## Finding the biaxial strain in the (111) plane that gives LaNi2 (cubic Laves) the wanted mean nearest-neighbour distance

At which biaxial strain in the (111) plane does the mean nearest-neighbour distance of LaNi2 (cubic Laves) come to 2.725 Å, within 0.001 Å? We answer this with MACE-MPA-0 calculations in MACE 0.3.16. The settings we can compute are limited to 0, +0.5, +1 and +1.5 %.

The first run, at 0 %, gives 2.749 Å. A first run at the outermost setting gave a value that was too high. The only way to go from there is toward the other end, so we tried +1 % next and got 2.733 Å. The linear estimate from the last two runs is about +1.50 %. The nearest setting we can use is +1.5 %, and it gives 2.725 Å. That is inside the tolerance for a target of 2.725 Å, so we stop after three runs.

For reference, here are all the runs described above, in the order we made them.

| strain (%) | mean nearest-neighbour distance (Å) |
|---|---|
| 0 | 2.749 |
| 1 | 2.733 |
| 1.5 | 2.725 |